Screening crystals that contain nitrogen for a given static permittivity

Which of 15 crystals that contain nitrogen has a static permittivity of 16.68, within 1.00? We calculate the static permittivity one candidate at a time with PBEsol in the unnamed plane-wave code. Below is the band gap of each candidate, as obtained in earlier calculations.

```
candidate        structure  band gap (eV)
BeCN2                I-42d           3.68
Th2BrN2Cl             P4mm           2.32
Zr2HfN4              I-42d           1.44
Al5AsN4                I-4           1.76
Ca2VN3                C2/c           1.71
MgSiN2               I-42d           3.37
Al4CN2O              I-42m           1.87
Zr2SN2            P6_3/mmc           0.54
BN             zinc blende           4.30
ZrZnN2                P3m1           2.06
B2AsN                   Cm           1.85
Sc2AlIn2N5            R-3m           1.35
NaLi2Sc3N3Cl3           Cm           3.48
MgZn3C4N8             R-3m           1.92
ZrHf2Si3N8              P1           2.60
```

Candidates are chosen using a trend seen in earlier results for crystals that contain nitrogen. Those with a larger band gap mostly show a lower static permittivity.

Starting with MgZn3C4N8, we obtain 15.12.

Since the value is below the target, we turn to Ca2VN3, with a smaller band gap of 1.71 eV. It returns 17.30.

This is within the tolerance, so this crystal is the one sought.